Finding the pressure that gives Cu2ZnSnSe4 (I-4) a chosen mean nearest-neighbour distance

The target is a mean nearest-neighbour distance of 2.4389 Å for Cu2ZnSnSe4 (I-4), with a tolerance of 0.0010 Å. Runs with MACE-MPA-0 in MACE 0.3.16 are made at different values of the pressure until it is met. Calculations are available only at 0, 0.5, 1 and 2 GPa.

The first setting tried is 0 GPa. It gives 2.4665 Å.

Because pressure usually brings the atoms closer together, the search can respond to a value that is too high in a definite way. It continues with 0.5 GPa. That run gives 2.4589 Å.

Fitting a straight line through the last two runs suggests about 1.82 GPa. At 2 GPa, the nearest available setting, the value is 2.4382 Å.

The target of 2.4389 Å is thus met within the tolerance. The search ends after three runs.